# Controlling the maximum zone-centre phonon frequency without LO shift of Au2Bi (cubic Laves) through the pressure

A search was made for the pressure at which the maximum zone-centre phonon frequency without LO shift of Au2Bi (cubic Laves) equals 196 cm⁻¹ to within 1 cm⁻¹, using PET-OMAD-S as implemented in UPET. Only the settings 0, 2, 4 and 6 GPa can be examined, as the runs are restricted to these values.

Starting at 0 GPa, the calculation gives 188 cm⁻¹. With the first run placed at one end of the range of settings and its result too low, the remaining candidates all lay on one side, and the following run, at 4 GPa, gave 204 cm⁻¹. According to a linear estimate from the last two runs, the target lies near 2.0 GPa. At 2 GPa, the nearest setting available, the calculation yields 196 cm⁻¹. This is close enough to the target of 196 cm⁻¹, and the search ended after three runs.